We look for the pressure at which the minimum optical phonon frequency of Cu2Te (antifluorite) reaches 90.49 cm⁻¹ within 2.00 cm⁻¹, and answer this with PET-OMat-S calculations in UPET. Calculations are possible at 0, 3, 6 and 9 GPa and at no intermediate or further settings.

Our first run uses 9 GPa and returns 123.29 cm⁻¹.

A first result above the target at the outermost setting leaves only one direction open. The search therefore turns to 6 GPa and finds 112.29 cm⁻¹.

A straight line through the last two runs reaches the target at about 0.1 GPa. The nearest available setting is 0 GPa, and it gives 91.27 cm⁻¹.

The value falls within the tolerance, and the search concludes here.